Matching a wanted formation energy within crystals that contain sulfur

We are looking among 11 crystals that contain sulfur for one with a formation energy of −0.5472 eV/atom, give or take 0.0400 eV/atom. Each candidate is calculated separately with PBEsol in SIESTA.

Earlier calculations give the volume per atom of each candidate. The table below lists them.

| candidate | volume per atom (Å³) |
|---|---|
| KLiZnS2 (I-4m2) | 19.94 |
| ZrHfSi2S2 (Imma) | 16.42 |
| Cd6SeS5 (P3m1) | 25.47 |
| Ta2S5 (Cmmm) | 23.79 |
| Cd3GeS4 (R3m) | 19.89 |
| NaLi5S3 (Imm2) | 16.94 |
| Cd4Se3S (P-43m) | 27.50 |
| Ge2Bi2S5 (Cm) | 24.20 |
| Na4SrCS (P-6m2) | 23.22 |
| Mg3CdTeS3 (P3m1) | 25.93 |
| HfTiS4 (R-3m) | 16.92 |

Earlier results for crystals that contain sulfur show that those with a larger volume per atom mostly have a higher formation energy. We use this to choose the next candidate. First up is ZrHfSi2S2, which gives −1.3959 eV/atom. Since that is too low, we choose Ta2S5, with a larger volume per atom of 23.79 Å³, and obtain −0.7353 eV/atom. A linear estimate through the last two points suggests a volume per atom near 25.89 Å³. Mg3CdTeS3, with 25.93 Å³, is the nearest candidate left, and it gives −1.0598 eV/atom. Mg3CdTeS3 broke the pattern and moved away from the target. Volume per atom is only a guide, and we continue the search. Since that is too low, we choose Cd4Se3S, with a larger volume per atom of 27.50 Å³, and obtain −0.5725 eV/atom. So this crystal is the one we were looking for.